For Mg2In2CdSiO8 (Cm), the biaxial strain in the (001) plane is adjusted until the strain normal to the plane comes to 2.024 %, within 0.200 %. The strain normal to the plane is calculated with PET-OMAD-S in UPET 0.3.1. Runs are available only at -1.6, -0.8, +0.8 and +1.6 %.

Run one is at +1.6 % and gives −1.782 %. The last result was too low. The next setting was chosen on the side indicated by a known effect. That effect is that a crystal that is stretched in a plane usually gets thinner across it. With +0.8 %, the value is −0.913 %. The last two runs, joined by a straight line, point to about −1.90 %. The next run is at −1.6 %, the nearest setting. It gives 1.997 %. No further runs are needed. The tolerance is met.

The table below lists all runs described above, in the order in which they were made.

| strain (%) | normal strain (%) |
|---|---|
| 1.6 | −1.782 |
| 0.8 | −0.913 |
| −1.6 | 1.997 |